**Finding the share of Y replaced by Ga at which Y2Sc3N5 (C2/m) reaches a target lattice parameter b**

Calculations with PBEsol in VASP were used to determine the share of Y replaced by Ga at which Y2Sc3N5 (C2/m) attains a lattice parameter b of 4.6001 Å, within 0.0100 Å. Only the settings 0, 25, 50, 75 and 100 % are accessible in the present set of runs.

A first calculation at 100 % results in 4.4384 Å.

50 % was tried next, because the first run, made at the end of the range of settings, gave a value that was too low and left candidates on one side only. It gave 4.5420 Å.

Linear estimation from the last two results places the target near 22 %, so we ran 25 %, which yields 4.5980 Å.

Since this result is within the tolerance, no further runs were needed. In total, the search took three runs.